The task is to set the share of Ge replaced by Si so that the lattice parameter b of TiVGe2 (Pmm2) is 4.0909 Å, give or take 0.0020 Å. We use PBEsol calculations in GPAW. Only the following settings are possible for the runs: 0, 25, 50, 75 and 100 %.

We begin with a run at 75 %. It gives 4.0540 Å. The value is too low. With only one run, we do not know which direction helps. We try 50 % next and get 4.0636 Å.

The last change was in the right direction. It was not enough, so we go on to 25 %. This gives 4.0770 Å. We moved in the right direction but did not reach the target. So we continue to 0 %. The result is 4.0917 Å. This is within the tolerance, and the search is finished.

All the runs described above are listed here in order.

```
share replaced (%)   b (Å)
75                  4.0540
50                  4.0636
25                  4.0770
0                   4.0917
```